Among 10 films that contain selenium, which one has a band gap of 3.1 eV, to within 0.1 eV? Candidates are calculated one after the other with r2SCAN in VASP.

For all candidates, the mean nearest-neighbour distance has already been calculated. The values are collected below.

| candidate | crystal structure | film | mean nearest-neighbour distance (Å) |
|---|---|---|---|
| MgZn2Se3(11-20) | P3m1 | 4.1 Å | 2.388 |
| MgPb2Te2Se(110) | I4mm | 9.4 Å | 2.898 |
| Zn2CdSe3(11-20) | P3m1 | 6.1 Å | 2.440 |
| Pd4Se(001) | P-42_1c | 11.3 Å | 2.457 |
| MgCdSe2(11-20) | R3m | 10.8 Å | 2.556 |
| ThSeO(100) | P4/nmm | 10.0 Å | 2.565 |
| Pb3TeSe2(001) | Immm | 13.2 Å | 2.941 |
| Cd2Pb3Se5(010) | C2/m | 12.0 Å | 2.806 |
| Hg3Te2Se(100) | I-4m2 | 9.0 Å | 2.701 |
| ZnCd2TeSe2(11-20) | P3m1 | 8.8 Å | 2.544 |

For films that contain selenium, previous results indicate that the band gap is mostly smaller where the mean nearest-neighbour distance is larger. The next candidate is chosen on this basis.

The search begins with Zn2CdSe3(11-20). Its band gap is calculated to be 2.2 eV. The value lies below the target. The search therefore moves to MgZn2Se3(11-20), whose mean nearest-neighbour distance of 2.388 Å is smaller, and obtains 3.0 eV. This crystal meets the criterion, and no further candidates need to be examined.